This section determines the biaxial strain in the (001) plane required for ZnCu7 (P2/m) to reach a density of 8.841 g/cm³ within 0.010 g/cm³. All runs were performed in SevenNet 0.13.0 at the SevenNet-0 level. Only the settings -0.8, 0, +0.8 and +1.6 % can be used for the runs.

The first run, at 0 %, gave 8.774 g/cm³.

Because stretching a crystal usually lowers its density, a result that is too low indicates on which side the next setting lies. -0.8 % was therefore run, giving 8.839 g/cm³.

The required value of 8.841 g/cm³ is reproduced within the tolerance. No further settings were tried.